The question here is at which strain along [010] under uniaxial stress the transverse strain of Ga2BP3 (Cmc2_1) reaches −0.18 %, within 0.03 %. We answer it with calculations using PET-OMAD-S in UPET 0.3.1. Calculations are available only at the following settings: -1.5, -0.75, +0.75 and +1.5 %.

At −0.75 %, the first run gives 0.16 %. We know that a crystal that is stretched in one direction usually shrinks across it. With the value too high, the next run uses +1.5 % and gives −0.32 %.

The last two runs, joined by a straight line, point to about +0.84 %. The nearest available setting is +0.75 %. It gives −0.17 %. With this result the target of −0.18 % is met, and the search ends.